Finding the strain along [100] under uniaxial stress at which V2Zn2O7 (C2/m) reaches a target minimum direct gap

At which strain along [100] under uniaxial stress does the minimum direct gap of V2Zn2O7 (C2/m) reach 3.718 eV, within 0.010 eV? This question is answered by calculations with G0W0@PBE in VASP. The geometries entering these calculations come from an earlier relaxation with r2SCAN. Runs are available at -3.6, -2.4, -1.2 and 0 % and at no other settings.

Starting at 0 %, the value comes out as 3.948 eV. An initial value above the target, obtained at the limit of the range, left settings on only one side to try. Next was -2.4 %: 3.791 eV. From the last two runs, a linear estimate gives about -3.5 %. The next run is made at -3.6 %, the setting closest to it, with the result 3.724 eV. Since this is within the tolerance, the search is complete.

For reference, the following table summarises every run in the sequence in which it was performed.

| strain (%) | minimum direct gap (eV) |
|---|---|
| 0 | 3.948 |
| -2.4 | 3.791 |
| -3.6 | 3.724 |